**The Young's modulus of crystals that contain nickel and the search for a target value**

The question was which of 14 crystals that contain nickel would reach a Young's modulus of 109.3 GPa, to within 4.0 GPa. To answer it, the Young's modulus was calculated for one candidate after another with EAM, using LAMMPS. From earlier calculations, the mean nearest-neighbour distance of every candidate was already known. These values are listed below.

| candidate | structure | mean nearest-neighbour distance (Å) |
|---|---|---|
| FeCo2Ni4Cu | Pmm2 | 2.499 |
| Fe2CoNi | I4/mmm | 2.514 |
| NiMo2 | I4/mcm | 2.510 |
| FeCo2Ni | I-4m2 | 2.508 |
| NiPd | P3m1 | 2.586 |
| Al5Ni | R-3c | 2.721 |
| Fe2NiCu | P3m1 | 2.531 |
| FeNi3Pd2 | P4mm | 2.552 |
| Co2NiCu | Imm2 | 2.505 |
| FeNi2Mo2 | C2/m | 2.531 |
| Ni2PdPt | P2/m | 2.604 |
| FeNi4Pd2Pt | Pmm2 | 2.512 |
| Fe2Ni3 | Immm | 2.496 |
| CoNi2Cu | P2/m | 2.505 |

Since earlier results for crystals that contain nickel mostly paired a larger mean nearest-neighbour distance with a lower Young's modulus, this was used to decide which candidate to try.

I started with Co2NiCu, which gave 177.7 GPa.

Because the result was too high, the search turned to a larger mean nearest-neighbour distance. NiPd, with a mean nearest-neighbour distance of 2.586 Å, gave 137.7 GPa.

The value was too high. The next candidate therefore had a larger mean nearest-neighbour distance: Ni2PdPt, with 2.604 Å, which gave 155.9 GPa.

For Ni2PdPt, the result went the wrong way, against the rule of thumb. The mean nearest-neighbour distance was therefore not the whole story, and the search continued. To bring the value down, a candidate with a larger mean nearest-neighbour distance was needed. The choice was Al5Ni, at 2.721 Å, and its result was 107.1 GPa.

At 107.1 GPa, Al5Ni was close enough to 109.3 GPa, and the search was complete after four runs.